**Searching crystals of space group P3m1 for a target density**

Which of 13 crystals of space group P3m1 has a density of 7.190 g/cm³, within 0.200 g/cm³? We calculate the density for one candidate at a time, with LDA in CP2K 2026.2. The mean atomic mass of every candidate is already known. The table lists it.

| candidate | mean atomic mass (u) |
|---|---|
| Bi2PCl | 121.1 |
| GaInAs2 | 83.6 |
| Al2GaSb3 | 81.5 |
| Al5GaAs6 | 54.5 |
| Al2BN3 | 17.8 |
| Si5GeC4 | 26.1 |
| GeSnSeS | 75.6 |
| GeSn6C5 | 70.4 |
| ScGaIn2N4 | 50.0 |
| Ni3Si5As | 43.5 |
| MgSiAs2 | 50.6 |
| CuHgTeS | 105.9 |
| Hg3SeS2 | 124.1 |

We draw on earlier results for crystals of space group P3m1. In these, a higher mean atomic mass mostly means a higher density. That steers the choice.

The first candidate is Al2BN3. Its density comes out as 3.395 g/cm³.

Below the target. Next comes CuHgTeS, with a higher mean atomic mass of 105.9 u. It gives 7.271 g/cm³.

This is within the tolerance of the target, and the search stops after two runs.